At which biaxial strain in the (100) plane does the volume per atom of CsNbWO6 (Imma) reach 17.54 Å³, within 0.06 Å³? PET-OMat-S calculations in UPET 0.3.1 answer this. The entries for this crystal cover 0, +1.5, +3 and +4.5 % and no other settings.

At 0 %, the starting point, the result is 16.39 Å³. The last result is too low. As stretching a crystal usually gives it more volume, the next candidate is +3 %, whose run gives 17.17 Å³. A linear estimate through the last two points gives about +4.4 %, so the next run is at +4.5 %. It yields 17.57 Å³. The result lies within the tolerance, and the search stops here.